Calculations with PBEsol in VASP are used to determine the biaxial strain in the (001) plane at which the volume per atom of InAu9Sn2 (P2) equals 18.41 Å³, within a tolerance of 0.02 Å³. Runs are available at 0, +1.2, +2.4 and +3.6 % and at no other settings.

At 0 %, the calculation yields 18.31 Å³. It is known that stretching a crystal usually gives it more volume. With the present value too low, the search therefore continues with +1.2 %, and the result is 18.42 Å³. This result lies within the tolerance of the target, and the search ends here.